Among 12 crystals of space group P-4m2 that contain sulfur, the question is which has a lattice parameter a of 4.0190 Å, within 0.0100 Å. To answer it, candidates are calculated in turn with Stillinger-Weber in LAMMPS.

The following table gives the known mean atomic mass of every candidate.

| candidate | mean atomic mass (u) |
|---|---|
| Zn6SeS5 | 53 |
| Cd3HgS4 | 83 |
| Hg4TeS3 | 128 |
| Hg2SeS | 128 |
| Zn6Te4SeS | 84 |
| CdZnS2 | 60 |
| Cd2SeS | 84 |
| Zn3CdS4 | 55 |
| Hg4TeSeS2 | 134 |
| Zn4TeSeS2 | 67 |
| Zn3HgS4 | 66 |
| ZnHgS2 | 83 |

To choose among the candidates, we use what earlier results for crystals of space group P-4m2 that contain sulfur show: a higher mean atomic mass mostly comes with a larger lattice parameter a.

The search starts with Hg4TeS3, which gives 4.2132 Å.

Since the result lies above the target, we turn to a crystal with a lower mean atomic mass. This is Cd2SeS, at 84 u, and it gives 4.1981 Å.

The value is too high. A lower mean atomic mass should help, so Zn6SeS5 (53 u) is next. Its result is 3.8611 Å.

A straight line through the last two results puts the target at a mean atomic mass of about 68 u. Of the candidates left, Zn4TeSeS2 comes nearest (67 u), and it gives 4.0159 Å.

This is close enough to 4.0190 Å, so this crystal is the answer to the search.